Which of 8 crystals of space group P2/m that contain sulfur has a density of states near the Fermi level of 0.411 states/eV per atom, within 0.007 states/eV per atom? To find out, I calculated the density of states near the Fermi level of the candidates one at a time with r2SCAN in VASP 6.6.1. For the structures themselves, I relied on an earlier relaxation with rev-vdW-DF2.

Below is the mean atomic mass of every candidate, which did not need to be calculated:

| candidate | mean atomic mass (u) |
|---|---|
| CrPtS4 | 63 |
| TaPtS4 | 84 |
| PtReS4 | 85 |
| HfVTe2S2 | 91 |
| TiCrS4 | 38 |
| NbFeS4 | 46 |
| NbPtS4 | 69 |
| VPtS4 | 62 |

The search was guided by a trend seen in earlier results for crystals of space group P2/m that contain sulfur, namely that a higher mean atomic mass mostly comes with a higher density of states near the Fermi level.

Starting with TaPtS4, I obtained a density of states near the Fermi level of 0.549 states/eV per atom.

That is too high, so I took a crystal with a lower mean atomic mass next: NbFeS4, with a mean atomic mass of 46 u. It gave 0.390 states/eV per atom.

This value is too low. A higher mean atomic mass was called for, so I chose VPtS4, at 62 u, which gave 0.416 states/eV per atom.

This crystal is therefore the one sought, found after three runs.